Target elastic constant C33: a search across crystals that contain phosphorus

This section describes how I searched 8 crystals that contain phosphorus for an elastic constant C33 of 22.42 GPa (within 2.00 GPa), computing the elastic constant C33 for each candidate in turn with rVV10 in the unnamed plane-wave code. The formation energy of each candidate is known from earlier calculations and is listed below.

<table>
<tr><th>candidate</th><th>structure</th><th>formation energy (eV/atom)</th></tr>
<tr><td>TiInP2</td><td>P4/mmm</td><td>−0.30</td></tr>
<tr><td>B6PN5</td><td>R32</td><td>−0.85</td></tr>
<tr><td>PTeI</td><td>P3m1</td><td>−0.13</td></tr>
<tr><td>InBPN</td><td>P-6m2</td><td>0.37</td></tr>
<tr><td>CdPSe3</td><td>R-3</td><td>−0.28</td></tr>
<tr><td>Bi5PTe3Se3</td><td>P3m1</td><td>−0.23</td></tr>
<tr><td>SrCdPF</td><td>P4/nmm</td><td>−1.89</td></tr>
<tr><td>GaAsP2Te6</td><td>R3</td><td>0.08</td></tr>
</table>

In earlier results for crystals that contain phosphorus, the ones whose formation energy is higher mostly have an elastic constant C33 that is lower. This trend, which I apply only within crystals that contain phosphorus, guided the choice.

Starting with Bi5PTe3Se3, I obtain 48.44 GPa.

Because this is too high, I picked GaAsP2Te6 next, with a higher formation energy (0.08 eV/atom). The calculation yields 28.38 GPa.

From a linear estimate based on the last two results, the target corresponds to a formation energy near 0.17 eV/atom. The closest remaining candidate is InBPN, with 0.37 eV/atom. Its result is 22.27 GPa.

The search therefore ends here, with this crystal as the one sought.